At what pressure does BN (P-6m2) get a minimum direct gap of 3.923 eV, within 0.006 eV? Calculations with GFN1-xTB in tblite answer that. Keep in mind that calculations could only be done for 0, 0.5, 1 and 1.5 GPa.

A first run at 0 GPa yields 3.972 eV. With the first run at the end of the range already too high, the search could only move one way. Running 1 GPa gave 3.911 eV. With the target bracketed by 0 GPa and 1 GPa, a run at 0.5 GPa follows, giving 3.939 eV. In the end no available setting works. The target, 3.923 eV, lies between the results of the neighbouring settings 0.5 GPa and 1 GPa, and both fall outside the tolerance. 1 GPa is closest, at 3.911 eV, and a straight-line estimate between the two puts the target near 0.79 GPa.